Which of 10 films that contain carbon has a work function of 3.435 eV, to within 0.040 eV, is determined by calculating one candidate after another with PBEsol in VASP 6.6.1. The candidates are listed below together with their mean nearest-neighbour distance, taken from earlier calculations.

| candidate | crystal structure | film | mean nearest-neighbour distance (Å) |
|---|---|---|---|
| SiC7(11-20) | P3m1 | 5.3 Å | 1.43 |
| Hf3V2C5(001) | – | 12 Å, V at the surface | 2.10 |
| CeNi2B2C(100) | I4/mmm | 3.6 Å | 1.81 |
| HfTaCN(11-20) | R3m | 7.9 Å | 2.12 |
| Si2Ge2SnC(100) | Imm2 | 5.6 Å | 2.10 |
| ZrHf3CN(010) | Amm2 | 11.3 Å | 2.22 |
| V2WC3(10-10) | P-62c | 12.8 Å | 2.06 |
| TaNb2C3(001) | I4/mmm | 20.0 Å | 2.18 |
| TaSi2C3(11-20) | P3m1 | 9.5 Å | 1.88 |
| Zr2Hf2CN3(11-20) | P-3m1 | 6.3 Å | 2.14 |

In earlier results for films that contain carbon, the mean nearest-neighbour distance and the work function mostly change in opposite directions. This relation, limited to films that contain carbon, served as a guide in the search.

The first candidate is TaSi2C3(11-20), for which a work function of 4.233 eV is obtained. A crystal with a larger mean nearest-neighbour distance is required because the result lies above the target. ZrHf3CN(010), with a mean nearest-neighbour distance of 2.22 Å, is calculated next and gives 3.456 eV. This is within the tolerance of the target, 3.435 eV, and this crystal is therefore identified as the one sought. The search ended after two runs.